# On the formation energy of crystals of space group R3 that contain silicon and the search for a target value

A crystal with a formation energy of -0.6884 eV/atom within 0.0800 eV/atom is sought among 11 crystals of space group R3 that contain silicon. The calculations, performed one candidate at a time, employ PBEsol in GPAW.

Earlier calculations provide the volume per atom for every candidate, as summarised in the following table.

```
candidate      volume per atom (Å³)
Ir4Si3Ge                     13.518
Si14GeSn                     18.838
Cd2SiSnO6                    11.609
Sr3Ga3Si2GeH3                18.427
Ni4Si3Ge                     11.580
Sr3Ga3SiGe2H3                18.578
Co3IrSi4                     11.374
Si3Pb3N8                     12.799
Si6GeC5                      11.867
Co3RuSi4                     11.312
ZnCdSi2O6                     9.787
```

Earlier results for crystals of space group R3 that contain silicon show that those with a larger volume per atom mostly also have a higher formation energy. This tendency guides the choice of candidates.

1. For the first candidate, Si14GeSn, the calculation yields 0.1446 eV/atom.
2. With the result too high, Ir4Si3Ge is selected for its smaller volume per atom (13.518 Å³). Its calculated value is -0.5134 eV/atom.
3. Drawing a straight line through the last two points, the target corresponds to a volume per atom near 12.103 Å³. Of those left, Si6GeC5 is closest at 11.867 Å³, and its result is 0.0483 eV/atom.
4. For Si6GeC5, the value departed from the target against expectation, so the volume per atom alone does not determine the outcome. The search proceeds nonetheless. With the result too high, ZnCdSi2O6 is selected for its smaller volume per atom (9.787 Å³). Its calculated value is -2.1209 eV/atom.
5. The linear estimate based on the preceding two results gives a volume per atom of roughly 11.161 Å³. We therefore calculate Co3RuSi4 (11.312 Å³), the closest remaining candidate, and obtain -0.6650 eV/atom.

With this result, the desired crystal has been found after five runs in total.